Among 9 sheets that contain hafnium, one with an electron affinity of 5.593 eV ± 0.020 eV is to be found. r2SCAN+rVV10 calculations in VASP 6.6.1 are made for one candidate at a time. Prior to these calculations, the structures were relaxed with r2SCAN.

Values of band gap, known for each candidate from previous calculations, are summarised in the following table.

<table>
<tr><th>candidate</th><th>band gap (eV)</th></tr>
<tr><td>HfPt2SnS8</td><td>1.27</td></tr>
<tr><td>Hf2Se3S</td><td>1.14</td></tr>
<tr><td>Hf2TeSe2S</td><td>0.46</td></tr>
<tr><td>HfSn2S6</td><td>1.41</td></tr>
<tr><td>Hf3Te2Se3S</td><td>0.39</td></tr>
<tr><td>Zr3HfTe2Se4S2</td><td>0.38</td></tr>
<tr><td>HfPtS4</td><td>1.15</td></tr>
<tr><td>ZrHfTeSe2S</td><td>0.39</td></tr>
<tr><td>ZrHf3Te2Se4S2</td><td>0.42</td></tr>
</table>

Among sheets that contain hafnium, a larger band gap has mostly been found together with a larger electron affinity in earlier results. The choice of the next candidate was guided by this.

A first calculation for ZrHf3Te2Se4S2 yields 4.898 eV. The value lies below the target, and a candidate with a larger band gap is taken: HfPt2SnS8 (1.27 eV), which gives 5.312 eV. The result is below the target. HfSn2S6, whose band gap is larger (1.41 eV), is calculated next, and 5.579 eV is obtained. The search is complete at this point. The crystal sought is this one, found after three runs.